# Dependence of the mean nearest-neighbour distance of SiS2 (I-42d) on share of S replaced by Te

The aim was to find the share of S replaced by Te that brings the mean nearest-neighbour distance of SiS2 (I-42d) to 2.207 Å, within 0.020 Å. The calculations used SevenNet-l3i5 in SevenNet 0.13.0. The calculations are limited to 0, 25, 50, 75 and 100 %.

A first calculation at 50 % yielded 2.291 Å. Since one run alone gives no direction and the value was too high, a second run followed at 25 %. It yielded 2.215 Å. This lies within the tolerance of the target value. No further runs are needed.